The aim is to identify, among 17 crystals of space group P2/m, a crystal with a mean nearest-neighbour distance of 2.8503 Å within 0.0300 Å, calculating the mean nearest-neighbour distance of one candidate after another with PET-OMAD-S in UPET.

For each candidate, the table gives the mean atomic mass, which is known in advance.

| candidate | mean atomic mass (u) |
|---|---|
| ZrHfTiRuN4 | 59.33 |
| Au3PtSn4 | 157.60 |
| ZrInC2 | 57.52 |
| TiTa2VC4 | 63.59 |
| Sc5GaN6 | 31.55 |
| ZrHf2TiN4 | 69.01 |
| SnPbPCl | 98.08 |
| BaSrBrN | 79.72 |
| HfTa2NbC4 | 85.17 |
| HfTaNb2N4 | 75.16 |
| YAlIn2N4 | 50.19 |
| TiMo2N3 | 46.96 |
| Y2ScAlN4 | 38.22 |
| Li6BrF5 | 18.04 |
| WMo | 139.90 |
| Sc4Ga3InN8 | 38.49 |
| NbVMo2 | 83.94 |

For crystals of space group P2/m, earlier calculations indicate that where the mean atomic mass is higher, the mean nearest-neighbour distance is mostly larger as well. This trend steers the search.

The search opens with NbVMo2, for which the result is 2.6692 Å. That is too low, so a crystal with a higher mean atomic mass is chosen next: SnPbPCl, whose mean atomic mass is 98.08 u. It gives 2.8667 Å. The result lies within the allowed deviation from the target, and this crystal ends the search.